I looked for the pressure at which AlIn2AsP2 (P3m1) has a volume per atom of 23.228 Å³, allowing 0.200 Å³ either way, using GFN1-xTB in tblite 0.8.0. The calculations can only be carried out at 0, 1.5, 3 and 6 GPa, so the answer is limited to these settings.

The first run, at 0 GPa, gave 24.792 Å³.

With the result too high, I relied on the fact that pressure lowers the volume per atom. That points towards 1.5 GPa, which gave 24.235 Å³.

A linear estimate based on the last two runs gives about 4.2 GPa, so I took the nearest available setting, 3 GPa. It gave 23.739 Å³.

The last two runs, joined by a straight line, suggest about 4.5 GPa. At 6 GPa, the nearest setting available, the result was 22.883 Å³.

No setting meets the requirement. The target of 23.228 Å³ lies between the results for 3 GPa and 6 GPa, which are neighbouring settings, but neither result is within the tolerance. The closer of the two is 6 GPa, with 22.883 Å³. A straight line between the two results reaches 23.228 Å³ at about 4.8 GPa.